**Candidates from crystals of space group P31m that contain nitrogen with a prescribed band gap**

We sought, among 9 crystals of space group P31m that contain nitrogen, a crystal with a band gap of 3.580 eV, within 0.100 eV. The band gap was calculated for one candidate at a time with PBE in VASP. Prior to these calculations, the geometries were optimised with PBEsol.

The following table gives the known mean atomic mass for every candidate.

```
candidate   mean atomic mass (u)
ScAl2Ga3N6                 32.68
Al5InN6                    27.81
Sc2AlGa3N6                 34.18
B6PN5                      13.82
Al2Ga3InN6                 38.50
Ga6PN5                     43.28
In6PN5                     65.83
AlIn5N6                    57.09
Al6PN5                     21.91
```

Among crystals of space group P31m that contain nitrogen, a higher mean atomic mass has in earlier results mostly gone with a smaller band gap. The selection of candidates was guided accordingly. The first calculation, for AlIn5N6, yields a band gap of 0.308 eV. Since the result is too low, a candidate with a lower mean atomic mass was selected, namely B6PN5 (13.82 u), which gives 3.582 eV. This is the crystal sought, identified after two runs.